Dependence of the mean nearest-neighbour distance of MnNiP2S6 (single layer) on strain along a shortest lattice vector under uniaxial stress

At what strain along a shortest lattice vector under uniaxial stress does MnNiP2S6 (single layer) have a mean nearest-neighbour distance of 2.1452 Å, within 0.0003 Å? Calculations with PBE in VASP answer this. The data cover the settings -2, -1, 0, +1 and +2 % and no others.

The first run, at +1 %, gives 2.1461 Å. The value so far is too high. Since stretching a crystal usually moves its atoms apart, the next setting is −1 %, on the side this points to. It gives 2.1408 Å. Since the results at −1 % and +1 % lie on either side of the target, 0 % is tried next, giving 2.1453 Å. The search is complete after three runs, since the result lies within the tolerance.

The runs described above are listed below in the order in which they were made.

| strain (%) | mean nearest-neighbour distance (Å) |
|---|---|
| 1 | 2.1461 |
| −1 | 2.1408 |
| 0 | 2.1453 |